### Finding the strain along [001] under uniaxial stress that gives BaTi2PbO6 (Pmm2) a target mean nearest-neighbour distance

This section searches for the strain along [001] under uniaxial stress at which BaTi2PbO6 (Pmm2) has a mean nearest-neighbour distance of 2.070 Å, within 0.001 Å. The runs use PBEsol in SIESTA 5.4.2. The data set covers -2, -1, 0, +1 and +2 % and no intermediate settings.

A first calculation at +1 % yields 2.055 Å. One run cannot show the direction, and this one came out too low. The next run, at +2 %, gives 2.050 Å. A linear estimate from the previous two runs gives about -2.0 %. Next comes -2 %, the nearest available setting, with 2.078 Å. The last two runs, joined by a straight line, point to about -0.9 %. The nearest setting available is -1 %, and it gives 2.069 Å. That result is close enough to 2.070 Å, and the search stops after four runs.